Determination of the pressure at which BaTiS3 (P6_3/mmc) attains a specified lattice parameter a

For BaTiS3 (P6_3/mmc), the pressure is to be found at which the lattice parameter a equals 6.692 Å within 0.010 Å. Runs are made with PBE in VASP. No settings other than 0, 1.5, 3, 4.5 and 6 GPa are available for runs.

Starting at 0 GPa, the calculation yields 6.808 Å. So far the value is too high. It is known that pressure usually shortens the lattice parameters, and the search is therefore moved to 1.5 GPa, where 6.730 Å results.

The result moved toward the target without reaching it. Continuing to 3 GPa gives 6.663 Å. No available setting gives a result within the tolerance. The target of 6.692 Å lies between the results for 1.5 GPa and 3 GPa, which are neighbouring settings, but neither result is close enough. The closest is obtained at 3 GPa, with 6.663 Å. A straight line between the two results reaches the target at about 2.4 GPa.